Search over share of P replaced by As for a target lattice parameter a in NbP (I4_1md)

The aim here is to find the share of P replaced by As at which the lattice parameter a of NbP (I4_1md) reaches 3.343 Å within 0.006 Å, using PBE calculations in the unnamed code. Runs are available at 0, 25, 50, 75 and 100 % and at no other settings, which means the setting in question can only be one of these.

Starting at 50 %, the calculation gives 3.412 Å.

As the result is too high and the direction of change is not yet known, the next run is placed at 75 %, which yields 3.443 Å.

The previous step moved away from the target, so the calculation is repeated at 0 %, on the other side, giving 3.347 Å.

Since the value is within the tolerance, the search ends at this run, having used three runs in total.